A search among crystals that contain silicon for a given maximum zone-centre phonon frequency without LO shift

We searched among 14 crystals that contain silicon for one with a maximum zone-centre phonon frequency without LO shift of 222 cm⁻¹, within 20 cm⁻¹, calculating the maximum zone-centre phonon frequency without LO shift with SevenNet-l3i5 in SevenNet 0.13.0 for one candidate at a time. The following table gives, for each candidate, the mean nearest-neighbour distance known from earlier calculations.

```
candidate    structure  mean nearest-neighbour distance (Å)
Ti2Ni3PtSi2         Pm                               2.4425
SiGePb2O8         Pmmm                               1.9105
PdIrSi2         P2_1/m                               2.4292
TiSiO4           F-43m                               1.6636
ZrSi7C8            R3m                               1.9140
ZrHfIn2Si2       P-3m1                               2.8623
NbAlSiGeO8       I-4m2                               1.7489
Si2Ge3SnN8          Pm                               1.8105
SiGe3            P-4m2                               2.4406
Ni2Pd3PtSi3       Amm2                               2.3764
Ni3RuSi8        P4/mmm                               2.3520
Ni3PtSi2Sn2         Pm                               2.4012
WMo2Si2Ge4        C2/m                               2.6660
La2MnSiO6          P-1                               1.9761
```

Earlier results for crystals that contain silicon link a larger mean nearest-neighbour distance to a lower maximum zone-centre phonon frequency without LO shift in most cases, and this tendency served as a guide in choosing among them.

1. The first candidate, PdIrSi2, gives a maximum zone-centre phonon frequency without LO shift of 390 cm⁻¹.
2. The value exceeds the target, and we therefore selected WMo2Si2Ge4, whose mean nearest-neighbour distance of 2.6660 Å is larger. Its calculation gives 384 cm⁻¹.
3. This is above the target, so we turned to a crystal with a larger mean nearest-neighbour distance, namely ZrHfIn2Si2 (2.8623 Å), which gives 220 cm⁻¹.

This candidate is accordingly the crystal in question, which brought the search to an end.